### Worked example: the biaxial strain in the (001) plane at which SiGe2Sn3N8 (Pm) reaches a given minimum direct gap

The task is to find the biaxial strain in the (001) plane at which SiGe2Sn3N8 (Pm) has a minimum direct gap of 1.48 eV, within 0.01 eV. Each trial is an r2SCAN calculation in GPAW 26.7.0. It should be borne in mind that the computations are limited to -2, -1, 0, +1 and +2 %.

Starting at −2 %, the result is 1.54 eV. The opening run, at an extreme setting, gave too high a value. That leaves settings on a single side. Next is 0 %, with a result of 1.50 eV. From a linear estimate, about +1.0 % should hit the target. The closest available setting is +1 %, and its result is 1.45 eV. The target of 1.48 eV lies between the results for 0 % and +1 %, which are neighbouring settings, but neither result is within the tolerance. The closer of the two is 0 %, with 1.50 eV. A straight line between the two results reaches the target at about +0.4 %.